### Searching crystals of space group Imm2 for a target volume per atom

Among 10 crystals of space group Imm2, which reaches a volume per atom of 18.589 Å³ to within 0.300 Å³? Calculations with VASP at the PBE+D3(BJ) level, one crystal at a time, decide it. Listed below is the mean atomic mass of each candidate, already known:

```
candidate	mean atomic mass (u)
WMo3Se8	91.95
In2Se3	93.31
P2CO5	19.24
NbReMo2S8	60.62
ZrNb2WSe8	91.05
Sb2CO5	41.94
ReWMo2S8	68.20
Mo3SnS8	55.25
Mo3SnSe8	86.53
W3SnS8	77.23
```

The choice is guided by earlier results for crystals of space group Imm2: where the mean atomic mass is higher, the volume per atom is mostly larger.

Starting with ZrNb2WSe8, the volume per atom comes out as 21.542 Å³. Too high. Next is W3SnS8, with the lower mean atomic mass of 77.23 u, giving 18.705 Å³. That matches 18.589 Å³ within tolerance, and this crystal is the one looked for, found after two runs.